Here we search for the share of Zn replaced by Mg that brings the Young's modulus of ZnO (zinc blende) to 129.36 GPa within 1.00 GPa, using PET-MAD-S 1.6 in UPET 0.3.1. Keep in mind that runs are possible only at 0, 25, 50, 75 and 100 %.

Our first calculation is at 0 %. It gives 108.90 GPa. With the first run at one end of the range giving too low a value, the search can only continue toward the other end. The next step is 25 %, which yields 114.88 GPa.

A linear estimate from the last two runs puts the target near 86 %. We run at 75 %, the closest available setting, and get 129.10 GPa. This matches the target of 129.36 GPa within the tolerance, so the search stops after three runs.

Here are the runs from this section once more, in the order in which they were done.

| share replaced (%) | Young's modulus (GPa) |
|---|---|
| 0 | 108.90 |
| 25 | 114.88 |
| 75 | 129.10 |